# Setting share of As replaced by P for a target Young's modulus in AlGaIn2As4 (Cm)

Which share of As replaced by P gives AlGaIn2As4 (Cm) a Young's modulus of 89 GPa? The tolerance is 1 GPa. Runs with PBEsol in the unnamed plane-wave code settle this. The permitted settings are 0, 25, 75 and 100 %. Runs at other settings are not possible.

Starting at 100 % gives a value of 101 GPa. The first setting tried was the outermost one available. The value it produced was too high. Only one direction is left open. The next run uses 75 % and returns 97 GPa. A straight line through the last two runs reaches the target at about 25 %. The nearest available setting is 25 %. It gives 88 GPa. This is close enough to the target. No further runs are needed.